The task is to locate the strain along [001] under uniaxial stress for which the transverse strain of ThGa (Pnma) equals -0.224 %, with a tolerance of 0.040 %. All runs use r2SCAN in the unnamed plane-wave code. Because the runs were restricted to -1.5, -0.75, +0.75 and +1.5 %, intermediate settings are not considered here.

The first run, at -1.5 %, gives 0.464 %. It is known that a crystal that is stretched in one direction usually shrinks across it. With the current value too high, the search therefore continues at -0.75 %, where the result is 0.233 %. A straight line through the last two runs reaches the target at about +0.73 %. The nearest available setting is +0.75 %, which gives -0.205 %. The result is close enough to the target value of -0.224 %, so the search ends after three runs.

All calculations made in the course of the search appear in the following table, in chronological order.

| strain (%) | transverse strain (%) |
|---|---|
| -1.5 | 0.464 |
| -0.75 | 0.233 |
| 0.75 | -0.205 |